Finding the share of Cu replaced by Zn at which SrCu5 (P6/mmm) reaches a given mean nearest-neighbour distance

Which share of Cu replaced by Zn gives SrCu5 (P6/mmm) a mean nearest-neighbour distance of 2.567 Å, to within 0.007 Å? Calculations with PBEsol in the unnamed code are used to find out. Consider only 0, 40, 60, 80 and 100 %, since runs at any other setting are not possible here.

Start with 60 %. The result is 2.638 Å. The first value lies above the target. A second run at 80 % is needed to find the direction, and it yields 2.650 Å. The previous change went the wrong way. Going to the other side, at 40 %, gives 2.610 Å. We proceed further, to 0 %, because the previous step fell short. It gives 2.564 Å. The result is within the tolerance of the target value, so no further run is needed. The search took four runs.